The longitudinal speed of sound of ZrC (rock salt) is to be brought to 6.97 km/s, within 0.10 km/s, by adjusting the share of Zr replaced by Ta. All runs use PET-OMAD-S in UPET. Only the settings 0, 25, 50, 75 and 100 % are accessible to the calculations.

A first calculation is made at 75 %, with the result 6.27 km/s. Being too low, the result calls for a second run to establish the direction. At 25 %, the value is 7.23 km/s. A straight line through the last two runs reaches the target at about 39 %. The nearest available setting, 50 %, gives 6.74 km/s. The search ends without a suitable setting. Settings 25 % and 50 % are adjacent and bracket the target of 6.97 km/s, but both results fall outside the tolerance. Of the two, 50 % comes closest, at 6.74 km/s. A straight line between them would meet the target near 38 %.

Table of all runs, listed in the order of execution:

```
share replaced (%)  longitudinal speed of sound (km/s)
75                                                6.27
25                                                7.23
50                                                6.74
```